**Matching a desired shear modulus within crystals that contain strontium**

A shear modulus of 47.5 GPa, within 2.0 GPa, was sought among 11 crystals that contain strontium by calculating one candidate at a time with PET-OMAD-S in UPET.

For each candidate, the mean nearest-neighbour distance is known from previous calculations and is shown in the table below.

```
candidate         structure  mean nearest-neighbour distance (Å)
SrCa5                  C2/m                               3.8797
SrTe              rock salt                               3.3037
SrCa3F8               Pm-3m                               2.3723
SrZrO3     cubic perovskite                               2.2349
SrO               NiAs type                               2.5506
BaSr              CsCl type                               4.1575
SrSi2             CdI2 type                               2.6420
SrZn2Cu3             P6/mmm                               2.6072
SrS               rock salt                               2.9848
Sr3CaF8               Pm-3m                               2.4171
SrNiCl6                R-3m                               2.3145
```

The selection was guided by earlier results for crystals that contain strontium, in which a larger mean nearest-neighbour distance is mostly accompanied by a lower shear modulus.

1. A value of 8.0 GPa was obtained for the first candidate, SrCa5.
2. A crystal with a smaller mean nearest-neighbour distance was needed after this low value, and SrSi2, at 2.6420 Å, was calculated, giving 31.2 GPa.
3. Too low a result led to the choice of a crystal with a smaller mean nearest-neighbour distance, namely SrZrO3 (2.2349 Å), which yielded 89.0 GPa.
4. The two most recent results, joined by a straight line, point to a mean nearest-neighbour distance of roughly 2.5272 Å. SrO, with 2.5506 Å, is the nearest remaining candidate, and its calculation gave 48.7 GPa.

Since the result corresponds to the target of 47.5 GPa, this crystal was taken as the one sought.